Goal: among 12 crystals that contain germanium, find one whose density is 9.60 g/cm³ within 0.30 g/cm³. Method: PET-OMAD-S calculations in UPET 0.3.1, one candidate after another.

For every candidate, the mean atomic mass is already known. It is listed in the table below.

```
candidate	structure	mean atomic mass (u)
GeSb2Te4	R-3m	118
V3Ge	Pm-3n	56
MgCo6Ge6	P6/mmm	63
MgGa2GeN4	I-4	37
Hf2SiGe3N8	Cm	51
Si11Ge	C2	32
HfPtGe2	Pmn2_1	130
TiGe3O8	Immm	33
TiTa2NbGe4	I-4m2	99
Pd2SiGe	P2_1/m	78
YAuGe	P6_3mc	120
Sc2GeS4	Cmme	42
```

Earlier results for crystals that contain germanium show that those with a higher mean atomic mass mostly have a higher density. This rule guides the choice of the next candidate.

Starting with TiGe3O8, we obtain 5.64 g/cm³. The value is short of the target, so a crystal with a higher mean atomic mass comes next. For Pd2SiGe, with 78 u, the result is 8.57 g/cm³. Linear estimate: a mean atomic mass of about 94 u. Nearest candidate left: TiTa2NbGe4, with 99 u. Result: 9.48 g/cm³. This crystal meets the target of 9.60 g/cm³ within the tolerance. The search ends here, after three runs.